For Li2TaNbO6 (R-3), the pressure is varied until the minimum direct gap equals 4.922 eV within 0.006 eV. All runs use HSE06@PBE in GPAW. A separate PBE relaxation preceded these calculations. No settings other than 0, 2.5, 5 and 7.5 GPa are available for runs.

First, 7.5 GPa is tried, giving 4.955 eV.
The result from the first run, made at one end of the settings, is too high. The search is thus confined to one side, and 2.5 GPa follows. The value obtained is 4.884 eV.
A straight line through the two latest results meets the target at about 5.2 GPa. The setting 5 GPa is taken as nearest and gives 4.919 eV.
This is within the tolerance of the target, and the search ends.